The aim is to find, among 9 crystals with the half-Heusler structure, a crystal whose maximum zone-centre phonon frequency without LO shift is 204.46 cm⁻¹ within 6.00 cm⁻¹. Each candidate is calculated in turn with PBEsol in the unnamed code. Earlier calculations provide the volume per atom for every candidate. The following table collects these values.

```
candidate,volume per atom (Å³)
ThPdSn,25.2
NbNiSi,14.7
CeSO,18.2
HfRhSb,20.1
TiCoSb,16.4
CeTeO,24.3
CeSeO,20.1
TiAlCu,15.8
InNiSb,19.7
```

We rely on a trend found in earlier results for crystals with the half-Heusler structure. A larger volume per atom there mostly comes with a lower maximum zone-centre phonon frequency without LO shift. This trend informs which candidate to try.

1. The first calculation, for CeSO, gives 324.43 cm⁻¹.
2. This result is too high, so the next candidate should have a larger volume per atom. It is ThPdSn, with a volume per atom of 25.2 Å³, and gives 139.90 cm⁻¹.
3. The value lies below the target. The next choice is HfRhSb, with a smaller volume per atom of 20.1 Å³. It gives 205.16 cm⁻¹.

This crystal is the one that was sought. Its value matches the target of 204.46 cm⁻¹ within the tolerance.